The aim is to find, among 10 crystals of space group Fmm2 that contain nitrogen, one with a band gap of 1.808 eV, within 0.100 eV. Candidates are calculated one by one with rev-vdW-DF2 in Quantum ESPRESSO.

Each candidate's mean atomic mass is known in advance and listed below.

\begin{tabular}{lr}
\hline
candidate & mean atomic mass (u) \\
\hline
ScB2N3 & 18.10 \\
B3Sb2N5 & 34.60 \\
B8SbN7 & 19.14 \\
In2B3N5 & 33.21 \\
GaN & 41.87 \\
B2SbN3 & 30.90 \\
Al2B3N5 & 15.64 \\
B8PN7 & 13.47 \\
B8AsN7 & 16.22 \\
BN & 12.41 \\
\hline
\end{tabular}

For crystals of space group Fmm2 that contain nitrogen, earlier results show mean atomic mass and band gap mostly moving in opposite directions. A higher mean atomic mass therefore points to a smaller band gap.

The search starts with Al2B3N5, which gives 2.549 eV. Too high, so the search moves to a higher mean atomic mass and takes B8SbN7 (19.14 u), which yields 0.695 eV. By a linear estimate from the last two results, the target lies near a mean atomic mass of 17.04 u. The closest candidate left is B8AsN7 (16.22 u), which yields 1.784 eV. This crystal is the one sought, and the search ends.